# Step by step: choosing the pressure for a wanted mean nearest-neighbour distance in Al3Cu2Pt (Fmm2)

Our goal was a mean nearest-neighbour distance of 2.505 Å, within 0.002 Å, for Al3Cu2Pt (Fmm2). The question was which pressure gave this, and we found out by calculation with EAM in LAMMPS. We restricted ourselves to 0, 1.5, 3 and 4.5 GPa, because no calculations could be carried out at any other setting.

As a starting point we chose 0 GPa. The result was 2.533 Å. At this point the value was too high. We knew that pressure usually brings the atoms closer together, so we chose 1.5 GPa as the next setting, on the side that this pointed to. It gave 2.518 Å. From the last two points, a straight line gave about 2.8 GPa for the target. The nearest available setting was 3 GPa. It gave 2.504 Å. This was within the tolerance, so the search stopped here.